At which strain along [110] under uniaxial stress does the volume per atom of Cr2FeS4 (spinel) reach 16.351 Å³, within 0.010 Å³? Calculations with PBEsol in the unnamed code answer this. Calculations are available only at -1.2, 0, +1.2 and +2.4 %.

The search starts at 0 %, which gives 16.278 Å³.

+2.4 % comes next and gives 16.420 Å³. It was chosen because the value so far is too low and stretching a crystal usually gives it more volume.

Through the last two results, a straight line meets the target at about +1.2 %, so the next run is at +1.2 %. It gives 16.351 Å³.

This meets the target of 16.351 Å³ within the tolerance after three runs.